Finding the pressure that gives Ni2Cu3AgSn2 (Amm2) the wanted lattice parameter a

To find the pressure that brings the lattice parameter a of Ni2Cu3AgSn2 (Amm2) to 4.28 Å, within a tolerance of 0.01 Å, a sequence of PBE calculations was run with VASP. Only the settings 0, 4, 8, 12 and 16 GPa are accessible to the calculations, which restricts the comparison to these points.

Starting at 0 GPa, one obtains 4.39 Å. The result so far was too high, and since pressure usually shortens the lattice parameters, the next run used 4 GPa, which gave 4.36 Å. A linear estimate based on the two latest runs gives roughly 14.7 GPa, and the calculation at the closest available setting, 16 GPa, returns 4.27 Å. As this result falls within the tolerance around the target of 4.28 Å, the search stopped at this point.